Setting the density of PtSnTe2S2 (P2/m) by varying the biaxial strain in the (001) plane

The aim is the biaxial strain in the (001) plane at which PtSnTe2S2 (P2/m) has a density of 7.114 g/cm³, to within 0.020 g/cm³. Calculations use rev-vdW-DF2 in VASP 6.6.1. Only the settings -2.4, -1.2, 0, +1.2 and +2.4 % are available for calculation, and no values in between can be run.

At 0 %, the first calculation gives 7.009 g/cm³. It is known that stretching a crystal usually lowers its density. Because the current value is too low, the next run used -1.2 % and obtained 7.119 g/cm³. That result is within the tolerance, and the search stops after two runs. Interpolating between the runs places exactly 7.114 g/cm³ near -1.15 %.